Task: set the biaxial strain in the (11-20) plane so that the mean nearest-neighbour distance of Ba3SrSi8 (R32) is 2.715 Å, within 0.002 Å. Method: PBEsol. Program: VASP. Calculations can be done at -1.6, -0.8, 0, +0.8 and +1.6 % and at no other setting.

Start at 0 %. The run gives 2.709 Å. The value so far is too low. Since stretching a crystal usually moves its atoms apart, the next setting is +0.8 %. It gives 2.714 Å. This is close enough. The search stops.